For In2CdSe4 (I-42m), we search for the pressure that yields a band gap of 1.61 eV within 0.01 eV, running GLLB-SC calculations in GPAW. The crystal structures rest on a relaxation with PBE, carried out before the present calculations. Only the settings 0, 1.5, 3 and 4.5 GPa enter the calculations, so the answer must come from among them.

The first run, at 0 GPa, gives 1.65 eV. With the first run at the edge of the range and its value too high, every remaining candidate lies on one side. The search turns to 3 GPa and obtains 1.57 eV.

The two most recent runs define a straight line that meets the target at about 1.5 GPa. The run at 1.5 GPa, the nearest available setting, gives 1.61 eV. This meets the target of 1.61 eV within the tolerance, so no further runs are needed.